Target: a lattice parameter b of 12.69 Å ± 0.01 Å for Si3SnO8 (Fmm2). Runs with rigid-ion Morse in LAMMPS 22 Jul 2025 vary the pressure until the target is met. Runs are possible only at 0, 1, 2, 3 and 4 GPa.

We start at 0 GPa and get 12.85 Å.

With the value too high, the search turns to 1 GPa, because pressure usually shortens the lattice parameters. The run gives 12.80 Å.

By a straight line through the two latest runs, the target falls at about 3.2 GPa. The closest setting, 3 GPa, yields 12.69 Å.

This lies within the tolerance, so the search ends after three runs.

This table collects the runs described above and keeps their original order.

```
pressure (GPa)	b (Å)
0	12.85
1	12.80
3	12.69
```